To find the thickness of a film with (11-20) faces that brings the ionisation energy of AlGa3SbAs3 (P3m1) to 5.034 eV (within 0.030 eV), I ran a series of PBE+D4 calculations with CP2K 2026.2. The crystal structures were relaxed beforehand with PBE, not with the method used for these values. For this one, runs can be done at 4.1, 6.2, 8.3 and 10.3 Å and nowhere in between.

The first run, at 8.3 Å, gives 4.947 eV.

Too low, but a single run doesn't show the trend. A second run at 4.1 Å gives 5.310 eV.

The results at 4.1 Å and 8.3 Å fall on either side of the target. A run at 6.2 Å, between the two, gives 5.013 eV.

That is within the tolerance, so the search stops here.